Among 11 crystals that contain barium, one with a maximum atomic spin moment of 2.20 μB is wanted, to within 0.10 μB. The maximum atomic spin moment is obtained for each candidate in turn with PBE, using CP2K 2026.2. Previous calculations give the mean nearest-neighbour distance for each of the candidates. These values are set out in the table that follows.

| candidate | mean nearest-neighbour distance (Å) |
|---|---|
| BaRuSnPbO6 (I-4) | 2.176 |
| BaHfFe2O6 (R3) | 2.039 |
| Ba2IrBiO6 (Fm-3m) | 2.233 |
| Ba2VSnO6 (P4/mmm) | 2.186 |
| BaZrFe2O6 (R3) | 2.050 |
| Ba2CaIrO6 (Fm-3m) | 2.190 |
| BaV2PbSe6 (P-6m2) | 2.717 |
| Ba2CaOsO6 (Fm-3m) | 2.183 |
| Ba2SrIrO6 (Fm-3m) | 2.213 |
| BaTiFe2O6 (R3) | 2.023 |
| Ba2NiWO6 (Fm-3m) | 2.148 |

For crystals that contain barium, previous results indicate that the mean nearest-neighbour distance and the maximum atomic spin moment tend to move in opposite directions, a larger mean nearest-neighbour distance mostly accompanying a smaller maximum atomic spin moment. The next candidate is chosen with this in mind.

Beginning with Ba2CaIrO6, the result is 1.46 μB. The value is too low. A crystal with a smaller mean nearest-neighbour distance is taken next, BaZrFe2O6 (2.050 Å), and gives 3.95 μB. A straight line through the last two results puts the target at a mean nearest-neighbour distance of about 2.148 Å. Of the candidates left, Ba2NiWO6 comes closest (2.148 Å), and it gives 1.66 μB. The search ends here without a result. By the rule applied and the data gathered, the mean nearest-neighbour distance of the wanted crystal ought to lie between 2.050 Å and 2.148 Å. No remaining candidate has a value in this window. The closest approach was 1.66 μB, for Ba2NiWO6.